Identifying crystals that contain tin with a target Young's modulus

Using SevenNet 0.13.0 at the SevenNet-0 level, we calculate the Young's modulus of 9 crystals that contain tin one at a time until a value of 195.85 GPa, within 8.00 GPa, is found.

The candidates are listed below together with their mean nearest-neighbour distance, as obtained in earlier calculations.

```
candidate,mean nearest-neighbour distance (Å)
SnSiO4 (F-43m),1.6699
SnPb6Se7 (R-3),3.0841
ZrGe2SnO8 (P2/m),1.9534
SnPb2Se3 (P-3m1),3.0750
Ge4Sn3Pb (Amm2),2.6892
GeSn2N4 (R3m),2.0361
ZnCdSn2O4 (P4/mmm),2.4108
Ge5SnN8 (F-43m),1.9889
GaAuSn2O6 (R3),2.0760
```

Earlier results for crystals that contain tin indicate that those with a larger mean nearest-neighbour distance mostly have a lower Young's modulus, and this trend guides the choice of candidates.

For the first candidate, Ge5SnN8, the calculated Young's modulus is 238.76 GPa.

The result is above the target, so GaAuSn2O6, with a larger mean nearest-neighbour distance of 2.0760 Å, is calculated next and gives 79.26 GPa.

The last two results, joined by a straight line, point to a mean nearest-neighbour distance of about 2.0123 Å. Among the candidates left, GeSn2N4 is nearest, with 2.0361 Å, and gives 194.30 GPa.

As this matches the target within the tolerance, the crystal sought has been found and the search terminates.